My goal was to find, among 13 crystals of space group R3 that contain oxygen, one whose lattice parameter c comes to 13.42 Å within 0.04 Å. I ran vdW-DF-cx calculations in SIESTA for one candidate at a time.

The mean atomic mass is already known for every candidate, and I list it below.

<table>
<tr><th>candidate</th><th>mean atomic mass (u)</th></tr>
<tr><td>AlGaIn2O6</td><td>42.23</td></tr>
<tr><td>Al3GaO6</td><td>24.67</td></tr>
<tr><td>Li2BiSbO6</td><td>44.06</td></tr>
<tr><td>LaSc2AlO6</td><td>35.18</td></tr>
<tr><td>LaYScAlO6</td><td>39.57</td></tr>
<tr><td>Al2GaInO6</td><td>33.45</td></tr>
<tr><td>ScAl2InO6</td><td>30.97</td></tr>
<tr><td>NaLiTaNbO6</td><td>39.98</td></tr>
<tr><td>Li2TaSbO6</td><td>41.26</td></tr>
<tr><td>TiAl3O6</td><td>22.48</td></tr>
<tr><td>TiGa3O6</td><td>35.30</td></tr>
<tr><td>Li2TiWO6</td><td>34.16</td></tr>
<tr><td>TiIn3O6</td><td>48.83</td></tr>
</table>

For crystals of space group R3 that contain oxygen, previous results suggest that a higher mean atomic mass tends to mean a larger lattice parameter c, and I picked candidates accordingly. The first candidate was NaLiTaNbO6. Its lattice parameter c is 13.77 Å. The result exceeded the target, and a candidate with a lower mean atomic mass was chosen, Al2GaInO6 at 33.45 u. This gave 13.43 Å. The calculation for Al2GaInO6 gives 13.43 Å, which meets the target. That was after two runs.